Finding the right biaxial strain in the (0001) plane for a target density of SrMn2As2 (P-3m1)

We want to find the biaxial strain in the (0001) plane at which SrMn2As2 (P-3m1) has a density of 5.01 g/cm³, to within 0.01 g/cm³. The calculations use PBE in GPAW 26.7.0. In this set of calculations, runs are possible at -1.6, -0.8, 0, +0.8 and +1.6 % and nowhere in between.

A first run at 0 % comes out at 5.13 g/cm³. So far the result is too high. We know that stretching a crystal usually lowers its density. That points us to +0.8 %, and this run gives 5.07 g/cm³. From a linear estimate, the target should lie near +1.60 %. The closest setting available is +1.6 %, giving 5.01 g/cm³. This lands close enough to 5.01 g/cm³, and we stop.